## A search among crystals of space group P3m1 for a chosen entropy at 298 K

Calculations with PET-OMAD-S in UPET were made, one candidate at a time, to find which of 13 crystals of space group P3m1 reached an entropy at 298 K of 20.5 J/(K·mol of atoms), within 0.6 J/(K·mol of atoms).

Values of the mean nearest-neighbour distance for all candidates came from earlier calculations and are shown below.

| candidate | mean nearest-neighbour distance (Å) |
|---|---|
| CaGaSnH | 2.146 |
| SrGaSnH | 2.177 |
| Al3As2P | 2.411 |
| BaGaSnH | 2.203 |
| Al3SbP2 | 2.411 |
| HgCdTe2 | 2.816 |
| Ga2SbP | 2.433 |
| AlGa3P4 | 2.356 |
| Zn2CdTeS2 | 2.424 |
| ScInN2 | 2.110 |
| TiSi3C4 | 1.904 |
| Ga3AsP2 | 2.367 |
| Al2InAsP2 | 2.428 |

The choice was guided by earlier results for crystals of space group P3m1, in which a larger mean nearest-neighbour distance mostly went with a higher entropy at 298 K.

The search began with Al3SbP2, which gave 25.9 J/(K·mol of atoms).

As the result lay above the target, AlGa3P4 was taken next for its smaller mean nearest-neighbour distance of 2.356 Å, and it gave 26.0 J/(K·mol of atoms).

For AlGa3P4 the result went the wrong way, which showed that the mean nearest-neighbour distance alone did not determine the outcome. The search was nevertheless continued. Since the result was too high, the next candidate was chosen with a smaller mean nearest-neighbour distance. This was BaGaSnH (2.203 Å), which gave 34.0 J/(K·mol of atoms).

The calculation for BaGaSnH did not follow the rule of thumb and led away from the target, so the mean nearest-neighbour distance was not the only factor. Further candidates were then tried. As the result lay above the target, TiSi3C4 was taken next for its smaller mean nearest-neighbour distance of 1.904 Å, and it gave 10.8 J/(K·mol of atoms).

A straight line through the last two results placed the target at a mean nearest-neighbour distance of about 2.029 Å. Of the remaining candidates, ScInN2 came nearest, with 2.110 Å, and gave 20.2 J/(K·mol of atoms).

With this result the crystal being looked for had been found, after five runs.